# Density of Zn2TeSe (R3m) as a function of biaxial strain in the (0001) plane

I ran PBE in VASP 6.6.1 to find the biaxial strain in the (0001) plane at which Zn2TeSe (R3m) reaches a density of 5.514 g/cm³. The tolerance was 0.010 g/cm³. At the moment the only settings I can compute are -3, -2, -1 and 0 %.

I started at 0 %. That gives 5.277 g/cm³. The current value is too low. The relevant fact here is that stretching a crystal usually lowers its density. Following it, the next setting is -2 %. That run gives 5.429 g/cm³.

Drawing a straight line through the last two points puts the target near -3.1 %. The nearest setting I can use is -3 %. It gives 5.508 g/cm³. This is close enough to 5.514 g/cm³. The search ends after three runs.